Which of 14 single layers has an electron affinity of 4.010 eV, within 0.100 eV? We calculate the electron affinity for one candidate at a time, with revPBE in GPAW 26.7.0. The crystal structures were relaxed beforehand with PBEsol.

The table shows the band gap for each candidate. These values come from earlier calculations.

| candidate | band gap (eV) |
|---|---|
| HfSnS4 | 0.31 |
| HfO2 | 4.96 |
| HfSnO4 | 2.83 |
| HfSe2 | 0.45 |
| HfMoSnS6 | 0.25 |
| SnSb2Te4 | 0.62 |
| HfSn2S6 | 1.11 |
| HfS2 | 1.16 |
| BePO3 | 3.26 |
| ZrSnS4 | 0.36 |
| Ga3Te2Se | 1.68 |
| Ga3Te2S | 1.76 |
| WGeTe3 | 0.15 |
| BePS3 | 2.18 |

Earlier results hold a useful hint for single layers. Those with a larger band gap tend to have a smaller electron affinity. So the band gap guides the search. Our first choice is HfO2. The calculated electron affinity is 2.980 eV. The result is too low. A crystal with a smaller band gap should help. We choose BePO3, at 3.26 eV, and get 3.081 eV. The value is below the target. Next comes BePS3, whose band gap is smaller at 2.18 eV. The result is 3.723 eV. A linear estimate through the two most recent results gives a band gap of about 1.70 eV. Of the candidates still available, Ga3Te2Se lies nearest at 1.68 eV, and its result is 3.352 eV. The result for Ga3Te2Se moved away from the target, against the rule of thumb. So the band gap is not all that counts. We continue the search. To bring the value up, the next crystal needed a smaller band gap. I took SnSb2Te4, with 0.62 eV, and the result was 4.082 eV. So this is the crystal we were looking for.